At which strain along [0001] under uniaxial stress does the mean nearest-neighbour distance of SiC (wurtzite) reach 1.8769 Å, within 0.0002 Å? We answer this with calculations using Vashishta in LAMMPS. Runs are available at -1, -0.5, 0, +0.5 and +1 % and at no other settings.

To begin, we try 0 %. The result is 1.8762 Å.

It helps to recall that stretching a crystal usually moves its atoms apart. With the value too low, this points us toward +0.5 %, which gives 1.8768 Å.

We are now close enough to the target of 1.8769 Å, and the search is complete after two runs.